This search covers 12 crystals that contain germanium. The goal is a minimum direct gap of 3.69 eV within 0.10 eV, and candidates are calculated one after another using TASK in VASP 6.6.1. Keep in mind that the geometries come from an earlier relaxation with r2SCAN.

The candidates and their known mean atomic mass are listed below.

```
candidate              mean atomic mass (u)
MgGeP2 (P-4m2)                           40
Ge3Sn3N8 (R-3m)                          49
SiGe (wurtzite)                          50
ZnGa2GeN4 (I-42m)                        42
BaSrGe (half-Heusler)                    99
HfGeO4 (I4_1/a)                          53
ZnGeP2 (P-4m2)                           50
MgGeP2 (I-42d)                           40
ZrTiGe2O8 (Immm)                         34
SiGe (P-6m2)                             50
Li4SiGeS6 (P1)                           27
SiGe5 (I-4m2)                            65
```

We rely on a trend seen earlier for crystals that contain germanium: where the mean atomic mass is higher, the minimum direct gap is mostly smaller. This helps decide which candidate comes next.

We start with SiGe (P-6m2). It gives 1.26 eV. Too low. We move to a crystal with a lower mean atomic mass, namely Li4SiGeS6 (27 u), which gives 3.70 eV. This is close enough to the target, and the search among the candidates ends here after two runs.